The thickness of a film with (0001) faces at which the work function of Zr (P6/mmm) equals 2.553 eV within 0.004 eV is sought. Calculations are carried out with AM05 in SIESTA. Prior to these calculations, all structures were relaxed with r2SCAN. Runs are possible at the following settings only: 5.2, 8.3, 11.4 and 14.5 Å.

The first run is made at 8.3 Å and gives 2.593 eV. This value is above the target. Since the direction of the required change cannot be inferred from a single run, a second run is made at 5.2 Å, which gives 2.859 eV. The value moved away from the target. The setting is therefore changed in the opposite direction, to 14.5 Å, where 2.555 eV is obtained. The search is complete after three runs: the setting 14.5 Å gives 2.555 eV, which meets the target of 2.553 eV.